Which crystal has a band gap of 0.84 eV, within 0.10 eV? There are 9 crystals of space group P-6m2 to choose from. We calculate the band gap for one at a time, with G0W0@PBE in VASP 6.6.1. Structure relaxation was done earlier, with r2SCAN.

We start from the mean atomic mass, which is known for all candidates:

| candidate | mean atomic mass (u) |
|---|---|
| La2BeSb2Te | 109.66 |
| Y2Te2O | 89.80 |
| KCdCO3F | 32.93 |
| RbZnCO3F | 32.84 |
| KZnCO3F | 26.21 |
| NaZnCO3F | 23.91 |
| ZrMoN2 | 53.80 |
| SiSn | 73.40 |
| SiGe | 50.36 |

What do earlier results tell us? For crystals of space group P-6m2, the band gap is mostly smaller when the mean atomic mass is higher. We pick candidates with this in mind.

1. We start with SiSn. The result is 0.51 eV.
2. The result lies below the target. So we turn to ZrMoN2, which has a lower mean atomic mass of 53.80 u. Its value is 0.00 eV.
3. The value for ZrMoN2 went away from the target. The mean atomic mass is clearly not the only factor. The search continues. We are too low. A crystal with a lower mean atomic mass should help. KCdCO3F has 32.93 u and gives 4.14 eV.
4. By a linear estimate, the target needs a mean atomic mass of about 49.57 u. The nearest crystal left is SiGe, with 50.36 u. Its value is 0.86 eV.

This is the crystal sought. We found it after four runs.